What we set out to find was the share of Se replaced by S that brought the band gap of CdSe (zinc blende) to 1.175 eV within 0.030 eV, using PBE calculations in SIESTA 5.4.2. Only the settings 0, 25, 50, 75 and 100 % are admissible for the calculations.

We opened with a run at 75 %. It returned 0.987 eV.

The value was below the target, but a single point did not show the direction, so we tried 50 % next and got 0.815 eV.

That step went the wrong way, so we crossed to the other side and ran at 100 %. It gave 1.170 eV.

That fell inside the tolerance, and we were done after three runs.